The question addressed is which of 15 crystals of space group P6_222 reaches a formation energy of -1.29 eV/atom, within 0.09 eV/atom. The formation energy is obtained candidate by candidate from PBEsol calculations in VASP.

The table below lists the mean nearest-neighbour distance of the candidates, taken from earlier calculations.

| candidate | mean nearest-neighbour distance (Å) |
|---|---|
| VSi2 | 2.4716 |
| CrSi2 | 2.4534 |
| WSi2 | 2.5626 |
| CaSO4 | 1.6320 |
| CrPb2 | 3.1589 |
| SiSe2 | 2.3052 |
| Al2Sn | 2.9421 |
| Mg2Cu | 2.6730 |
| NbSi2 | 2.5710 |
| WSn2 | 2.8904 |
| SnO2 | 1.9341 |
| WPb2 | 2.9580 |
| CrC2 | 1.9782 |
| TaSi2 | 2.5661 |
| Al2Si | 2.7231 |

Earlier results for crystals of space group P6_222 show that those with a larger mean nearest-neighbour distance mostly have a higher formation energy. This guides the choice of candidates.

For CrPb2, the first candidate, the formation energy comes out as 0.59 eV/atom. The value is above the target. A smaller mean nearest-neighbour distance is therefore sought, and SiSe2 (2.3052 Å) is calculated next, giving -0.16 eV/atom. As the result exceeds the target, the next candidate should have a smaller mean nearest-neighbour distance. SnO2, at 1.9341 Å, is chosen and yields -1.31 eV/atom. This result matches the target within the tolerance, so the crystal is the one being looked for. The search required three runs.